Which of 10 crystals with the wurtzite structure has an effective electron mass of 0.165 mₑ, within 0.010 mₑ? The effective electron mass is calculated for one candidate at a time with LDA in Quantum ESPRESSO.

The table below lists the minimum direct gap of each candidate, taken from previous calculations.

```
candidate  minimum direct gap (eV)
ZnO                          0.805
ZnSe                         1.286
MgO                          3.507
GaN                          2.121
BeO                          8.070
BN                           8.338
MgSe                         2.539
MgTe                         2.431
CdSe                         0.420
AlSb                         0.984
```

Among crystals with the wurtzite structure, a larger minimum direct gap has in earlier results mostly gone together with a larger effective electron mass. The search makes use of this tendency.

The first result, for ZnSe, is 0.094 mₑ.

The last value being too low, MgTe follows, with a larger minimum direct gap of 2.431 eV. It returns 0.165 mₑ.

Since the value is sufficiently close to the target of 0.165 mₑ, this is the crystal that was being looked for. The search required two runs.